In this example we had 10 crystals that contain aluminium and wanted to find one with a minimum direct gap of 2.46 eV, within 0.06 eV. We calculated the minimum direct gap with AK13 in VASP, one candidate at a time. All structures had been relaxed with r2SCAN before we ran the calculations described here. The table below lists the mean atomic mass of each candidate, which was already known before the search.

```
candidate    structure  mean atomic mass (u)
AlGa3InAs5         R3m                 72.56
SrAl2C2          P-3m1                 33.12
Al7Sb2As2P3        R3m                 48.23
AlGa3InN5          R3m                 42.10
ScAl2GaN4         P2/m                 28.08
AlIn2Sb2As        P3m1                 95.84
AlGaIn2N4          R3m                 47.80
Al2TeSe4          I4/m                 71.06
LiAl2AgO4        P-6m2                 29.10
ZnAlSbTe           R3m                 85.43
```

We used a trend seen in earlier results for crystals that contain aluminium: those with a higher mean atomic mass mostly had a smaller minimum direct gap. This guided which candidate we picked. Our first calculation was for Al7Sb2As2P3, which gave 1.55 eV. The last value was too low, so we looked for a lower mean atomic mass. With 28.08 u, ScAl2GaN4 fit, and it gave 2.45 eV. This crystal met the target of 2.46 eV within the tolerance, so we stopped.